Maximum zone-centre phonon frequency without LO shift of crystals of space group R-3m that contain selenium: screening for a target value

A crystal with a maximum zone-centre phonon frequency without LO shift of 295 cm⁻¹ (tolerance 7 cm⁻¹) is sought among 14 crystals of space group R-3m that contain selenium. Each candidate is calculated in turn, using PET-OMat-S+D3(BJ) in UPET.

The mean nearest-neighbour distance of each candidate, taken from earlier calculations, is listed below.

| candidate | mean nearest-neighbour distance (Å) |
|---|---|
| Sb2Te2Se | 2.98 |
| P2Se3 | 2.55 |
| SrMgSe2 | 2.85 |
| MgSc2Se4 | 2.54 |
| Sc2Se3 | 2.64 |
| Sb2TeSe2 | 2.88 |
| Sb2Se3 | 2.84 |
| NaInSe2 | 2.83 |
| Sb4Te5Se | 3.01 |
| MgZnSe2 | 2.67 |
| As2Te2Se | 2.80 |
| MgGa2Se4 | 2.42 |
| MgAl2Se4 | 2.40 |
| PbBi6Se10 | 2.92 |

In earlier results for crystals of space group R-3m that contain selenium, the maximum zone-centre phonon frequency without LO shift is mostly lower where the mean nearest-neighbour distance is larger. This was taken as a guide for the search among crystals of space group R-3m that contain selenium.

Starting with MgAl2Se4, a maximum zone-centre phonon frequency without LO shift of 462 cm⁻¹ is obtained. The value exceeds the target. A larger mean nearest-neighbour distance is chosen, that of NaInSe2 (2.83 Å), giving 205 cm⁻¹. The target corresponds, by a straight line through the two latest results, to a mean nearest-neighbour distance of about 2.68 Å. MgZnSe2 is closest at 2.67 Å. It gives 269 cm⁻¹. By the linear estimate, the mean nearest-neighbour distance should be about 2.60 Å. Nearest among the remaining crystals: Sc2Se3, 2.64 Å, giving 294 cm⁻¹. The crystal sought is therefore this one. No further candidates were examined.